Among 12 crystals of two elements, we look for one with a maximum zone-centre phonon frequency without LO shift within 7.0 cm⁻¹ of 276.4 cm⁻¹. Calculations with PET-OMat-S in UPET are run for one candidate at a time. The volume per atom of the candidates, from earlier calculations, is as follows.

| candidate | structure | volume per atom (Å³) |
|---|---|---|
| TaCo5 | C2/m | 11.78 |
| SnO2 | rutile | 12.63 |
| Cu2C | antifluorite | 10.25 |
| NiMo2 | I4/mmm | 14.26 |
| RuTe2 | Pnnm | 23.41 |
| CaSn3 | Cu3Au type | 27.19 |
| Fe6Co | C2/m | 11.48 |
| FeNi6 | C2/m | 10.89 |
| GdN | rock salt | 15.53 |
| Nb3Si | Cu3Au type | 17.06 |
| NiPb2 | Pnnm | 24.13 |
| Ti7Nb2 | P-6m2 | 17.49 |

Among crystals of two elements, a larger volume per atom mostly goes with a lower maximum zone-centre phonon frequency without LO shift, according to earlier results. We use this to choose the next candidate.

1. We begin with CaSn3. Its maximum zone-centre phonon frequency without LO shift comes out as 171.4 cm⁻¹.
2. The result is below the target. We therefore turn to a crystal with a smaller volume per atom, namely RuTe2 (23.41 Å³), and obtain 227.2 cm⁻¹.
3. Too low. A smaller volume per atom should help, so the next candidate is Ti7Nb2, with a volume per atom of 17.49 Å³. It gives 246.6 cm⁻¹.
4. Since the value is too low, we choose Nb3Si, whose volume per atom is smaller, at 17.06 Å³. Its result is 271.9 cm⁻¹.

The search is therefore complete after four runs, and this crystal is the answer.